Using MACE-MPA-0+D3(BJ) in MACE, we go through 10 crystals that contain oxygen one at a time, looking for a density of 8.8 g/cm³ within 0.2 g/cm³. The mean atomic mass is already known for every candidate, as listed below.

```
candidate  structure  mean atomic mass (u)
CsLaHf2O6       Amm2                  72.5
Mg4HfSiO8      F-43m                  30.8
Sc3TaO7         Cmmm                  38.9
ZnAl2GeO6      P-3m1                  28.8
ZrSiO4        Pmc2_1                  30.6
LaScTa2O8         Cm                  56.1
Hf2AsClO2       P2_1                  83.2
BaSrZr2O6        R3m                  50.3
CdSnO2        P2_1/m                  65.8
Lu3NbO7         Cmcm                  66.3
```

Among crystals that contain oxygen, a higher mean atomic mass mostly goes with a higher density, according to earlier results. That helps us pick the next candidate.

The first candidate, CdSnO2, comes out at 6.5 g/cm³. The value is too low. Going to a higher mean atomic mass, the next candidate is CsLaHf2O6 at 72.5 u, giving 8.4 g/cm³. Since the result is below the target, we pick Hf2AsClO2, with a higher mean atomic mass of 83.2 u. Result: 8.8 g/cm³. That is within the tolerance, so the search is over.